At what share of Cu replaced by Al does the volume per atom of ScCu (CsCl type) reach 19.037 Å³ within 0.100 Å³? Runs with PBE in the unnamed code settle this. Calculations are available only at 0, 25, 50, 75 and 100 %, so the answer must be chosen from these settings.

In the first run, at 50 %, the value obtained is 18.604 Å³. The value is below the target. As a single point gives no direction, the next run is at 0 %, which yields 17.295 Å³. The last two points, joined by a straight line, meet the target at roughly 67 %. The closest available setting is 75 %, with a result of 19.051 Å³. The target of 19.037 Å³ is thereby reached within the tolerance, after three runs in total.

The table that follows gives each run in turn, from first to last.

| share replaced (%) | volume per atom (Å³) |
|---|---|
| 50 | 18.604 |
| 0 | 17.295 |
| 75 | 19.051 |